Among 12 crystals of space group R3m, a crystal is sought whose volume per atom equals 21.60 Å³, within 0.70 Å³. Each candidate is calculated in turn with PET-MAD-S 1.6 in UPET.

The mean atomic mass is already known for every candidate and is listed below.

| candidate | mean atomic mass (u) |
|---|---|
| Si2GeSn | 61.88 |
| Zn5Te2S3 | 67.83 |
| Cu2PBr | 59.49 |
| Ga4BSb3As2 | 80.48 |
| Hg5Te4S | 154.54 |
| NaAgIBr | 84.42 |
| Al5As2P3 | 37.77 |
| BeGeAs2 | 57.87 |
| MgZn3CdS5 | 49.32 |
| Ti2V2WC5 | 44.15 |
| TiNb3WC5 | 57.05 |
| Al2In2As3P | 67.42 |

For crystals of space group R3m, earlier results indicate that the volume per atom is mostly larger where the mean atomic mass is higher. This trend guides the choice. The search starts with Si2GeSn, whose volume per atom is found to be 24.14 Å³. Too high a result leads to MgZn3CdS5, a candidate with a lower mean atomic mass (49.32 u). The calculation gives 21.29 Å³. With this value inside the tolerance, the search is complete after two runs.